The task is to pick out, from 11 crystals of space group Cm, one that has a mean nearest-neighbour distance of 2.173 Å within 0.040 Å. We calculate the mean nearest-neighbour distance for a single candidate at a time with PBE, run in VASP 6.6.1. We already know the mean atomic mass for all candidates, and it is listed below.

| candidate | mean atomic mass (u) |
|---|---|
| Sr2Pb2As3Cl3 | 92.1 |
| AlB5P2N4 | 16.6 |
| Si3Ge2Sn3 | 73.2 |
| Al3BN4 | 18.5 |
| K4P3Br3 | 48.9 |
| Si7Ge3Sn3C | 55.9 |
| Y3ScO6 | 40.8 |
| Ga3InAs4 | 78.0 |
| MnCd5Te4Se2 | 107.1 |
| Y2ScAlN4 | 38.2 |
| ScAl3Ga2B2N8 | 24.9 |

To choose among the candidates, we rely on earlier results for crystals of space group Cm. In those, a higher mean atomic mass has mostly been accompanied by a larger mean nearest-neighbour distance. The first candidate is MnCd5Te4Se2, and the calculation gives a mean nearest-neighbour distance of 2.696 Å. The result is too high. Following our rule, we turn to Si3Ge2Sn3, which has a lower mean atomic mass of 73.2 u, and obtain 2.540 Å. To bring the value down toward the target, we pick a crystal with a lower mean atomic mass, namely K4P3Br3 with 48.9 u. It yields 2.825 Å. For K4P3Br3 the rule of thumb fails, since the value moved away from the target. We keep in mind that the mean atomic mass is not all that counts and continue. Since the result is too high, the next candidate should have a lower mean atomic mass. AlB5P2N4, at 16.6 u, gives 1.601 Å. A linear estimate from the last two results gives a mean atomic mass of about 31.7 u. The closest remaining candidate is Y2ScAlN4, at 38.2 u. The result is 2.155 Å. Since this result falls within the tolerance, we have found the crystal that matches 2.173 Å, after five runs.